RPBE calculations in SIESTA are used to find, among 10 crystals of space group P4mm, one with a band gap of 2.476 eV. A result within 0.090 eV counts as a match. Candidates are calculated one by one.

For each candidate, the formation energy is known from earlier calculations. The values follow.

```json
[
  {"candidate": "TiCuPtW", "formation energy (eV/atom)": -0.1638},
  {"candidate": "ZrTiPb2O6", "formation energy (eV/atom)": -2.4183},
  {"candidate": "TiNiCuW", "formation energy (eV/atom)": 0.0410},
  {"candidate": "TiCuRuW", "formation energy (eV/atom)": 0.0586},
  {"candidate": "AlCuIrRu", "formation energy (eV/atom)": -0.1799},
  {"candidate": "ZrHfPb2O6", "formation energy (eV/atom)": -2.5157},
  {"candidate": "ZrRuPb2O6", "formation energy (eV/atom)": -1.7011},
  {"candidate": "Mg2ZnCdSe4", "formation energy (eV/atom)": -0.8383},
  {"candidate": "Mg2ZnCdO4", "formation energy (eV/atom)": -1.8259},
  {"candidate": "ZrSnPb2O6", "formation energy (eV/atom)": -1.8890}
]
```

Earlier data on crystals of space group P4mm link the formation energy to the band gap. A higher formation energy there mostly means a smaller band gap. This directs the search.

1. The first run is for TiCuRuW. Its band gap is 0.000 eV.
2. This is too low. A crystal with a lower formation energy is next: ZrTiPb2O6, with -2.4183 eV/atom. It gives 2.534 eV.

That is close enough to 2.476 eV. This crystal is the one looked for.